We look for the shear strain between [110] and [001] that brings the mean nearest-neighbour distance of Si5Ge6Sn (P-4m2) to 2.463 Å, to within 0.001 Å, with GFN1-xTB calculations run in tblite. The available settings are 0, +1.12, +2.25 and +3.38 %, and no others.

A first calculation at 0 % yields 2.475 Å. Since the first run, at an extreme setting, came out too high, the search can only move in one direction. +2.25 % is next and yields 2.467 Å. A straight line through the last two results points to roughly +3.4 %. We take +3.38 %, the nearest setting available, and get 2.464 Å. The result is close enough to 2.463 Å, and the search ends here.